Which strain along [0001] under uniaxial stress brings Bi3Se4 (R-3m) to the target uniaxial stress?

Here we search for the strain along [0001] under uniaxial stress at which the uniaxial stress of Bi3Se4 (R-3m) equals -0.236 GPa to within 0.040 GPa, using rev-vdW-DF2 in VASP. The workflow supports runs at -2, -1, +1 and +2 % and at no other settings.

We start at +1 %, which gives 0.200 GPa.

The value so far is too high. Since more stretching needs more tensile stress, the next setting to try is -2 %, which gave -0.451 GPa.

A linear estimate based on the last two runs gives about -1.0 %. The closest available choice is -1 %, which yields -0.219 GPa.

This meets the target of -0.236 GPa within the tolerance, so no further runs are needed.